The target was a strain normal to the plane of 0.64 %, within 0.07 %, for TaSiC2 (P3m1), to be reached by choosing the biaxial strain in the (0001) plane. The calculations were done with PET-OMAD-S in UPET. Only -1, -0.5, +0.5 and +1 % were available as settings for the runs.

At -0.5 %, the first result was 0.34 %. The value so far was too low. Since a crystal that is stretched in a plane usually gets thinner across it, the next run used -1 %, which gave 0.66 %. That value was close enough to 0.64 %, and the search stopped there, having taken two runs.